Find, among 12 crystals that contain gallium, one with a volume per atom of 22.74 Å³ within 0.70 Å³. Each candidate is calculated in turn with PBE in VASP. The table below lists the mean atomic mass of each candidate, known in advance.

| candidate | structure | mean atomic mass (u) |
|---|---|---|
| Ga3InSb2As2 | R3m | 89.7 |
| Al3Ga5O12 | P1 | 31.1 |
| GaIn4CuS8 | F-43m | 60.6 |
| Pr2Ga9Co3 | Cmcm | 77.6 |
| Ga4InAs5 | Imm2 | 76.8 |
| Al2Ga2InSb4As | Cm | 87.0 |
| Al4Ga2Sb3As2P | Pm | 66.1 |
| TmCr5Ga7 | Imm2 | 70.5 |
| Al2Ga2SiO8 | Cm | 26.9 |
| Al2Ga6P7N | Pm | 43.9 |
| AlGa2TlP4 | Pm | 61.8 |
| GaP3O9 | Cc | 23.6 |

Guide: in earlier results for crystals that contain gallium, the volume per atom is mostly larger where the mean atomic mass is higher. The first candidate is Al2Ga2SiO8, with a volume per atom of 10.35 Å³. Too low, so the next pick has a higher mean atomic mass: Al4Ga2Sb3As2P, 66.1 u, giving 26.23 Å³. By a straight line through the last two points, the target needs a mean atomic mass near 57.5 u. GaIn4CuS8, with 60.6 u, is closest among the rest and yields 21.88 Å³. A linear estimate places the target at about 61.7 u in mean atomic mass. Of the remaining crystals, AlGa2TlP4 (61.8 u) is nearest. Result: 22.51 Å³. This crystal meets the tolerance and ends the search.